To find the strain along [001] under uniaxial stress that brings the minimum direct gap of Ge2N2O (Cmc2_1) to 4.05 eV within 0.01 eV, a series of HSE06@PBE calculations was run in GPAW 26.7.0. The crystal structures had previously been relaxed with PBE. Calculations are, however, available only at -1.2, 0, +1.2 and +2.4 %, so the answer must be drawn from these settings alone.

The calculation at 0 % returns 4.12 eV. This is too high, and a single run does not show in which direction to proceed, so a second run is made at +2.4 %. It gives 3.95 eV. Drawing a straight line through the two most recent results, one expects the target at roughly +1.0 %. At +1.2 %, the nearest available setting, the value is 4.05 eV. The target of 4.05 eV is thereby met to within the tolerance, and the search stops here.